At what biaxial strain in the (100) plane does the band gap of TiWO5 (Cc) reach 2.198 eV, to within 0.010 eV? This is answered with a series of PBE+U calculations in SIESTA. All structures were first relaxed with PBE and then used unchanged in the calculations. The workflow supports runs at the following settings only: 0, +0.8, +1.6 and +2.4 %.

We start at 0 %, which gives 2.054 eV. With the first run at the limit of the range giving too low a value, the remaining settings all lie on one side of it. Of these, +0.8 % is taken next. The result is 2.124 eV. Drawing a straight line through the two most recent points suggests about +1.65 %. The closest setting that can be used is +1.6 %, yielding 2.196 eV. That is within the tolerance of the target value, and no further runs are needed.